Among 10 crystals that contain niobium, I looked for one with an elastic constant C11 of 325 GPa (within 9 GPa), calculating the candidates one after another with PET-MAD-S 1.6 in UPET 0.3.1.

For each candidate, the volume per atom is known from previous calculations and is shown below.

| candidate | structure | volume per atom (Å³) |
|---|---|---|
| NbCu5 | P6_322 | 12.72 |
| BaNbO3 | cubic perovskite | 13.81 |
| Nb4CS3 | P3m1 | 14.80 |
| HfNbGe2 | P4/mmm | 18.80 |
| NbSF2 | P4/mmm | 19.52 |
| HfNb2Mo3N6 | P3m1 | 10.60 |
| Ti3Ta2NbC6 | P3m1 | 10.69 |
| TaNb2N3 | R32 | 10.87 |
| NbVN2 | P3m1 | 11.82 |
| TaNbCN | P4/mmm | 11.00 |

In earlier results for crystals that contain niobium, those with a larger volume per atom have mostly had a lower elastic constant C11, and this guides the choice here. The first candidate is NbSF2, and its elastic constant C11 comes out at 246 GPa. Being too low, this calls for a candidate with a volume per atom that is smaller. HfNbGe2, at 18.80 Å³, gives 219 GPa. This is a step away from the target for HfNbGe2, which the rule of thumb did not predict, so the volume per atom is not the whole story. The search continues with the remaining candidates. As the result lies below the target, the search continues with BaNbO3, where the volume per atom is smaller at 13.81 Å³, and obtains 325 GPa. This is the one we were after, which ends the search after three runs.